We seek the biaxial strain in the (0001) plane at which InAg2AuPd (R3m) has a mean nearest-neighbour distance of 2.855 Å. A deviation of 0.001 Å is accepted. The mean nearest-neighbour distance is calculated with MACE-MPA-0, using MACE. Calculations are available only at the following settings: -3.6, -2.4, -1.2 and 0 %.

A first calculation at 0 % yields 2.840 Å. The value from the first run is too low. That run used the outermost setting, so nothing lies further in that direction. We therefore turn to −1.2 %, and obtain 2.847 Å. Drawing a straight line through the last two points, we expect the target near −2.6 %. The run at −2.4 %, the nearest setting, gives 2.855 Å. This lies within the tolerance of the target, so the search ends.

The table gives every run from the steps above. Rows follow the order of calculation.

| strain (%) | mean nearest-neighbour distance (Å) |
|---|---|
| 0 | 2.840 |
| −1.2 | 2.847 |
| −2.4 | 2.855 |